The task was to identify which of 11 crystals of space group P-1 has a band gap of 0.992 eV within 0.100 eV. The band gap was computed successively for individual candidates with HSE06@PBE in GPAW. All structures used here were relaxed beforehand with r2SCAN. The mean atomic mass of each candidate is already known and is listed below.

```
candidate,mean atomic mass (u)
ZnGe2O5,36.33
KLi3PbO4,36.79
Zn2PHO5,26.97
Al2PO5,20.62
Pb8Te6SeS,158.39
NbBiO4,60.98
K4PbO4,47.51
ZrHfGe2O8,45.25
Na3Y3Se2S4,51.82
RbIn2AgBr8,88.52
Hf2N2O,80.20
```

Among crystals of space group P-1, a higher mean atomic mass has mostly been found together with a smaller band gap in earlier results, and the selection of candidates was guided accordingly.

1. The first candidate, RbIn2AgBr8, gives a band gap of 1.957 eV.
2. The value lies above the target. The next candidate, Pb8Te6SeS, has a higher mean atomic mass of 158.39 u and gives 1.007 eV.

Thus Pb8Te6SeS, with a result of 1.007 eV, fulfils the target of 0.992 eV.